Locating a crystal of specified minimum direct gap among crystals of space group P-3m1

The 11 crystals of space group P-3m1 considered here are calculated one at a time with LDA in GPAW 26.7.0, until one gives a minimum direct gap of 3.1 eV within 0.1 eV. The calculations start from structures relaxed beforehand with PBE.

The candidates and their known mean atomic masses are listed here.

```
candidate,mean atomic mass (u)
HfSiO4,45
ScInCu2O4,44
Sc2InN3,41
Ba2SrTi3O9,43
LaYGa2O6,46
LaScAl2O6,33
Cs3Sb2I9,127
Ca2MgF6,24
ZrSiO4,31
LaGa2BiO6,58
K2Si2Sn2O7,37
```

Among crystals of space group P-3m1, a higher mean atomic mass has mostly gone with a smaller minimum direct gap in earlier results, and the choice is guided by this.

The first calculation, for Ca2MgF6, yields 6.5 eV. With the result above the target, LaGa2BiO6 follows, having a mean atomic mass of 58 u, which is higher. Its result is 2.4 eV. The straight line through the two most recent results meets the target at a mean atomic mass of about 52 u. Nearest of the rest is LaYGa2O6, at 46 u, with a result of 2.6 eV. The result falls short of the target. The next candidate is therefore K2Si2Sn2O7, whose mean atomic mass is lower at 37 u, and it yields 3.1 eV. With the target of 3.1 eV met within the tolerance, the search ends here, after four runs, with this crystal.